### Crystals that contain chlorine: selection by maximum zone-centre phonon frequency without LO shift

Among 13 crystals that contain chlorine, a crystal with a maximum zone-centre phonon frequency without LO shift of 107.63 cm⁻¹ ± 9.00 cm⁻¹ is sought. Candidates are calculated one by one with rev-vdW-DF2 in VASP 6.6.1.

Earlier calculations give the following values of the volume per atom for the candidates.

\begin{tabular}{lr}
\hline
candidate & volume per atom (Å³) \\
\hline
PdCl2 (C2/m) & 23.2 \\
SbTeCl (P6\_3mc) & 31.2 \\
InCl (Cmcm) & 29.2 \\
CuCl2 (C2/m) & 21.4 \\
BiTeCl (P6\_3mc) & 33.0 \\
In2BrCl (Amm2) & 30.8 \\
Hg2ICl (I4mm) & 32.0 \\
LaTeCl (P6\_3mc) & 33.2 \\
ZnCl2 (CdI2 type) & 21.2 \\
MnCl2 (CdI2 type) & 22.3 \\
SiCl3 (C2/m) & 28.4 \\
Cr2Br3Cl3 (R3) & 24.1 \\
MgCl2 (R-3m) & 22.1 \\
\hline
\end{tabular}

In earlier results for crystals that contain chlorine, volume per atom and maximum zone-centre phonon frequency without LO shift mostly move in opposite directions, with a larger volume per atom corresponding to a lower maximum zone-centre phonon frequency without LO shift. Candidates are chosen accordingly.

1. Starting with InCl gives 124.36 cm⁻¹.
2. Too high. Moving to a larger volume per atom, In2BrCl (30.8 Å³) is calculated next and gives 113.28 cm⁻¹.

This meets the target within the tolerance, and the search among the crystals ends here.